## Finding the biaxial strain in the (001) plane that gives LaAl2Ni (Cmmm) a chosen volume per atom

For LaAl2Ni (Cmmm), what biaxial strain in the (001) plane gives a volume per atom of 20.185 Å³ within 0.030 Å³? Calculations with PBEsol, done in VASP 6.6.1, will tell us. Runs were not possible at arbitrary settings. We could use -0.75, 0, +0.75 and +1.5 % and no others.

We begin at -0.75 % and obtain 19.644 Å³. The result so far is too low. Since stretching a crystal usually gives it more volume, the next setting should lie on the side that corrects this, so we ran 0 %, which gave 19.836 Å³. The last two runs define a straight line, and it meets the target at about +1.36 %. Since +1.5 % is the nearest setting we can use, we run there and find 20.164 Å³. The value is within the tolerance, which completes the search after three runs.